Picking a crystal by maximum zone-centre phonon frequency without LO shift from crystals of two elements

Target: a maximum zone-centre phonon frequency without LO shift of 546 cm⁻¹ (tolerance 20 cm⁻¹) among 10 crystals of two elements. I run revPBE in the unnamed code on one candidate after another.

I collect the volume per atom of each candidate from earlier calculations in the table below.

```
candidate  structure  volume per atom (Å³)
CaTe       rock salt                33.728
TaAu7          Im-3m                18.329
HfO2        fluorite                11.205
HfO2            Pbca                12.012
MoP          WC type                14.671
Si3Sn          P-4m2                24.261
HfO2        P4_2/nmc                11.642
Ta2O5           Cmmm                14.275
TiO2        P4_2/mnm                10.840
NiRu          P4/mmm                12.569
```

I go by a trend from earlier results for crystals of two elements: the ones with a larger volume per atom mostly have a lower maximum zone-centre phonon frequency without LO shift.

For CaTe, the first candidate, the maximum zone-centre phonon frequency without LO shift is 141 cm⁻¹. Too low, so next a crystal with a smaller volume per atom: Si3Sn, at 24.261 Å³. It gives 436 cm⁻¹. Drawing a straight line through the last two points, I expect the target near a volume per atom of 20.731 Å³. I take TaAu7 (18.329 Å³) and get 130 cm⁻¹. TaAu7 does not follow the guide: its result is further off. So volume per atom is not the only thing that matters, and I continue. Since the value is too low, I pick HfO2 (fluorite), whose volume per atom is smaller at 11.205 Å³. Result: 555 cm⁻¹. It matches 546 cm⁻¹ within the tolerance, so this is the crystal I wanted.